### The biaxial strain in the (001) plane required for a chosen density in ThReB4 (Cmmm)

Target: a density of 11.60 g/cm³ for ThReB4 (Cmmm), give or take 0.02 g/cm³. The setting to find is the biaxial strain in the (001) plane. Calculations are done with MACE-MPA-0 in MACE. The available settings are -1, 0, +1 and +2 %. There are no runs at any other setting.

Starting point: 0 %, which gives 11.44 g/cm³. The value so far is too low. Since stretching a crystal usually lowers its density, the next setting to try is −1 %, on the side that this points to. It gives 11.60 g/cm³. That is close enough to 11.60 g/cm³, within the tolerance, so the search ends after two runs.